The substitution energy of bismuth-doped crystals: looking for a match

Among 14 bismuth-doped crystals, we are looking for one whose substitution energy is 1.597 eV, to within 0.200 eV. Each candidate is calculated in turn with PET-OMat-S in UPET.

Here are the values of distance to the site's neighbours for the candidates, known from earlier calculations.

| candidate | crystal structure | defect | mean distance to neighbours (Å) |
|---|---|---|---|
| MgZnCd3Te5 | R3m | Bi-doped, cell of 30 atoms | 2.83 |
| Nb2C | CdI2 type | Bi-doped, cell of 27 atoms | 2.56 |
| ScInTe2 | R3m | Bi-doped, cell of 28 atoms | 3.06 |
| PtN2 | Pa-3 | Bi-doped, cell of 24 atoms | 2.29 |
| ZrHfGe2O8 | I-4 | Bi-doped, cell of 24 atoms | 2.14 |
| Hg4TeSe3 | P3m1 | Bi-doped, cell of 32 atoms | 2.99 |
| WMo3N4 | P-3m1 | Bi-doped, cell of 32 atoms | 2.44 |
| GaAs | wurtzite | Bi-doped, cell of 48 atoms | 2.69 |
| AlGa2As3 | P3m1 | Bi-doped, cell of 24 atoms | 2.67 |
| Si5GeN8 | Pm | Bi-doped, cell of 42 atoms | 2.13 |
| AlGa5As3P3 | Pm | Bi-doped, cell of 24 atoms | 2.65 |
| SrSnN2 | P4/nmm | Bi-doped, cell of 32 atoms | 2.28 |
| Zn2Sn2Sb3As | C2 | Bi-doped, cell of 32 atoms | 2.86 |
| CdSn5O6 | Pmm2 | Bi-doped, cell of 24 atoms | 2.25 |

We can use what earlier results tell us about bismuth-doped crystals. In these, the ones with a larger distance to the site's neighbours mostly have a lower substitution energy, and this steers the search. The search opens with Bi-doped WMo3N4, whose calculated substitution energy is 5.498 eV. The value lies above the target, so we turn to Bi-doped Hg4TeSe3, whose distance to the site's neighbours of 2.99 Å is larger. It comes out at 0.320 eV. From a straight line through the previous two results, the target should sit at a distance to the site's neighbours near 2.85 Å. The best match left is Bi-doped Zn2Sn2Sb3As, whose distance to the site's neighbours is 2.86 Å, and it gives 0.279 eV. With Bi-doped Zn2Sn2Sb3As we ended up further from the target, contrary to the rule of thumb. Clearly distance to the site's neighbours does not decide everything, and we continue. We are too low, which points to a crystal with a smaller distance to the site's neighbours. With 2.67 Å, Bi-doped AlGa2As3 fits, and it gives 1.211 eV. A straight line through the last two results puts the target at a distance to the site's neighbours of about 2.59 Å. Of the candidates left, Bi-doped Nb2C comes nearest (2.56 Å), and it gives 4.258 eV. Joining the last two results with a straight line points to a distance to the site's neighbours of about 2.66 Å. Among the remaining crystals, Bi-doped AlGa5As3P3 is closest with 2.65 Å. It yields 1.532 eV. So this crystal is the one we were searching for, and we can stop here.